Finding the biaxial strain in the (001) plane that gives ScNbGa2Sb2 (Amm2) the wanted volume per atom

Using UPET 0.3.1 with PET-MAD-S 1.6, we search for the biaxial strain in the (001) plane at which the volume per atom of ScNbGa2Sb2 (Amm2) comes to 20.45 Å³ within 0.03 Å³. The calculations are limited to a fixed set of settings, namely 0, +0.8, +1.6 and +2.4 %.

A first calculation at 0 % yields 19.90 Å³. So far the value is too low. Since stretching a crystal usually gives it more volume, the next run moves to the side that this points to, with +0.8 %, and gives 20.07 Å³. A straight line through the last two runs reaches the target at about +2.59 %. The nearest available setting is +2.4 %, which gives 20.44 Å³. With the result inside the tolerance around the target of 20.45 Å³, the search is complete.

The table below lists all of these runs in the order in which they were made.

| strain (%) | volume per atom (Å³) |
|---|---|
| 0 | 19.90 |
| 0.8 | 20.07 |
| 2.4 | 20.44 |